Target: a density of 8.067 g/cm³ for CoNi2PtSi4 (Pm), within 0.005 g/cm³. Setting varied: strain along [001] under uniaxial stress. Method: PBEsol in VASP 6.6.1. Keep in mind that the calculations are available at -2, -1, 0, +1 and +2 % and at no other settings.

At 0 %, the result is 8.029 g/cm³. The current value is too low, and stretching a crystal usually lowers its density. This points to -2 % as the next setting. The run gives 8.084 g/cm³. A straight line through the last two runs reaches the target at about -1.4 %. The nearest available setting is -1 %, which gives 8.057 g/cm³. No setting meets the tolerance. The target of 8.067 g/cm³ lies between the results for -2 % and -1 %, which are neighbours among the available settings, but neither is close enough. The closest is -1 %, at 8.057 g/cm³. A straight line between the two results reaches the target at about -1.4 %.